# Target uniaxial stress for HfTi2CN2 (Imm2) and the strain along [100] under uniaxial stress that gets there

For HfTi2CN2 (Imm2), at which strain along [100] under uniaxial stress does the uniaxial stress come to −2.04 GPa within 0.50 GPa? This is settled by PBEsol calculations in VASP. The set-up allows -1, -0.5, +0.5 and +1 % only, so any answer has to come from one of these.

A first calculation at −1 % comes out at −4.67 GPa. Current result too low. Physically, more stretching needs more tensile stress. That points towards +0.5 %, which returns 2.26 GPa. By a linear estimate the target sits at about −0.43 %, so the next run is at the nearest available setting, −0.5 %. Result: −2.31 GPa. Inside the tolerance, so no further runs are needed. Three runs in all.